### Control of the volume per atom of ZrHfPdPtSi2 (Pmc2_1) by the biaxial strain in the (010) plane

We ask at which biaxial strain in the (010) plane the volume per atom of ZrHfPdPtSi2 (Pmc2_1) reaches 15.84 Å³ within 0.03 Å³, and answer this with PBEsol calculations in VASP. We compute this quantity only at -0.8, 0, +0.8 and +1.6 %.

The first run, at 0 %, gives 15.90 Å³. With the current value too high, we turn to -0.8 %, because stretching a crystal usually gives it more volume. This run yields 15.74 Å³. Between -0.8 % and 0 %, two adjacent settings, the result passes through the target of 15.84 Å³ without either run landing within the tolerance. The better of the two is 0 %, at 15.90 Å³. A linear estimate puts the crossing at roughly -0.30 %.